I searched for the pressure at which the density of CaGa5 (F-43m) is 5.49 g/cm³, give or take 0.01 g/cm³, using WC in GPAW 26.7.0. Runs are possible at 0, 0.5, 1 and 2 GPa and at no setting in between.

At 0 GPa, the first result was 5.44 g/cm³. With the current value too low, and given that pressure raises the density, the sensible next step was 1 GPa. It produced 5.54 g/cm³. From a linear estimate through the last two runs, the target should be at about 0.50 GPa. At 0.5 GPa, the nearest available setting, the result was 5.49 g/cm³. That was close enough, so the search ended after three runs.